For HfB2 (P6/mmm), the strain along [1-100] under uniaxial stress is varied until the volume per atom comes to 9.84 Å³, within 0.01 Å³. The calculations use PBEsol in GPAW 26.7.0. The choice of setting is restricted to 0, +1, +2 and +3 %.

The first run, at 0 %, gives 9.77 Å³. The current value is too low. Since stretching a crystal usually gives it more volume, the next run uses +1 %, which gives 9.84 Å³. This matches the target within tolerance. Two runs in total.